The task: find which of 8 crystals of three elements reaches a lattice thermal conductivity at 300 K of 11.0 W/(m K), within 1.0 W/(m K), calculating one candidate at a time with PBEsol in the unnamed plane-wave code.

The transverse speed of sound of the candidates, taken from earlier calculations, is listed below.

```
candidate,structure,transverse speed of sound (km/s)
GaIn6P7,R3m,2.7
In7As6P,R3m,2.2
CuSi2P3,Imm2,4.1
Ba3SeS2,P-3m1,2.3
Ga5AsP4,Imm2,3.4
MgZn4Te5,I-4m2,2.0
MgTiO3,R3c,4.6
SnPb3Te4,C2/m,1.9
```

In earlier results for crystals of three elements, transverse speed of sound and lattice thermal conductivity at 300 K mostly rise together, a higher transverse speed of sound coming with a higher lattice thermal conductivity at 300 K. The next candidate is chosen accordingly. For Ga5AsP4, the first candidate, the lattice thermal conductivity at 300 K is 41.9 W/(m K). This is above the target. A candidate with a lower transverse speed of sound should help, and SnPb3Te4 has one, at 1.9 km/s. Its result is 1.8 W/(m K). A straight line through the last two results puts the target at a transverse speed of sound of about 2.2 km/s. Of the crystals left, In7As6P comes nearest (2.2 km/s), and it gives 18.7 W/(m K). By a straight line through the last two points, the target lies at a transverse speed of sound near 2.1 km/s. The closest candidate left, MgZn4Te5 at 2.0 km/s, yields 11.1 W/(m K). This crystal is the one looked for, found after four runs.